**Finding the share of As replaced by P that gives AlAs (rock salt) the right density**

Calculations with PBEsol in VASP 6.6.1 are used to track down the share of As replaced by P at which the density of AlAs (rock salt) comes to 3.45 g/cm³, allowing a margin of 0.08 g/cm³. Because runs can only be performed at 0, 25, 50, 75 and 100 %, the question comes down to choosing among these settings.

A first calculation at 25 % yields 4.29 g/cm³. Too high, then. With just one result there is no telling which way to turn, so the search tries 50 % next and obtains 3.90 g/cm³. A straight line through the last two runs reaches the target at about 79 %. The nearest available setting is 75 %, which gives 3.47 g/cm³. This is within the tolerance of the target value, so no further runs are needed.